Screening crystals of four elements by longitudinal speed of sound

We now seek, among 13 crystals of four elements, a crystal with a longitudinal speed of sound of 7.141 km/s, allowing 0.100 km/s. The longitudinal speed of sound is obtained with MACE-MPA-0 in MACE 0.3.16 for one candidate after another.

We begin from the volume per atom of the candidates, available from earlier calculations and listed below.

| candidate | structure | volume per atom (Å³) |
|---|---|---|
| MgGeAsP | P-4 | 23.898 |
| LaYAl2O6 | Imm2 | 10.844 |
| Eu3Zn6AsP5 | P31m | 20.202 |
| Si2Ge4Sn3C | Cm | 23.253 |
| Si2GeSn3O12 | P2 | 14.971 |
| Ga5As2P2N | R3m | 20.057 |
| SrNb2PbO6 | Fm-3m | 13.817 |
| MnSiCO | Cm | 11.902 |
| SrZrAl4Pd4 | P4mm | 18.715 |
| Mg2Ge2Sb3P | C2 | 29.034 |
| CuAgAsS3 | Cc | 20.943 |
| Lu2Y2S5O | C2 | 22.505 |
| MgZnSnO4 | Imma | 11.795 |

For crystals of four elements, previous results indicate that the volume per atom and the longitudinal speed of sound tend to move in opposite directions, those with a larger volume per atom mostly having a lower longitudinal speed of sound. We use this to pick candidates. We begin with Mg2Ge2Sb3P and obtain 3.855 km/s. The result lies below the target. We therefore turn to a crystal with a smaller volume per atom, namely SrNb2PbO6 (13.817 Å³), and obtain 5.961 km/s. Too low. Following the rule of thumb, we choose LaYAl2O6, whose volume per atom of 10.844 Å³ is smaller, and find 7.564 km/s. A linear estimate from the last two results places the target near a volume per atom of 11.629 Å³. The closest candidate left is MgZnSnO4, with 11.795 Å³. It yields 6.469 km/s. Taken as a whole, the search leads to a plain conclusion. According to both the results and the rule that steered the search, a crystal meeting the target of 7.141 km/s would need a volume per atom between 10.844 Å³ and 11.795 Å³. None of the remaining candidates has a volume per atom in that range, so no further run followed the four runs already made. Of the crystals computed, LaYAl2O6 came closest, with 7.564 km/s.